# Screening crystals of space group R3m by longitudinal speed of sound

Among 10 crystals of space group R3m, we look for a longitudinal speed of sound of 7.2 km/s, within 0.2 km/s. Calculations with MACE-MPA-0 in MACE test the candidates one after another. We already have the mean atomic mass for all candidates:

| candidate | mean atomic mass (u) |
|---|---|
| TiSiC2 | 24.99 |
| Mg2Zn2CdSe5 | 68.66 |
| MgSc2O4 | 25.46 |
| GaInP2 | 61.62 |
| Zn3Hg2Se4S | 94.53 |
| Ta2Nb2SiC3 | 76.48 |
| GaInSb2 | 107.02 |
| Co2NiRu | 69.41 |
| HfTi2Nb2N5 | 53.01 |
| Ge4Te3Se | 94.04 |

We can use a trend here. Earlier results for crystals of space group R3m show that the longitudinal speed of sound is mostly lower where the mean atomic mass is higher. This points to the next candidate. First up: MgSc2O4, with a longitudinal speed of sound of 7.7 km/s. Too high. We move to a higher mean atomic mass and pick HfTi2Nb2N5 (53.01 u). The result is 7.3 km/s. This is within the tolerance. It is the crystal we were looking for.